At which biaxial strain in the (0001) plane does the maximum zone-centre phonon frequency without LO shift of GaS (P-6m2) reach 359.95 cm⁻¹, within 1.00 cm⁻¹? Calculations with PBE+D3(BJ) in VASP answer this. Only the settings -1.5, 0, +1.5 and +3 % are available for the runs, so the answer has to be one of these.

A first run is made at +1.5 %, and it gives 349.47 cm⁻¹. The value is below the target. With only one run, the direction is not yet known, so we try +3 % as well and obtain 339.56 cm⁻¹. A linear estimate based on the last two runs gives about -0.1 %. Running at the nearest setting, 0 %, yields 359.66 cm⁻¹. Since this value lies within the tolerance, no further run is needed.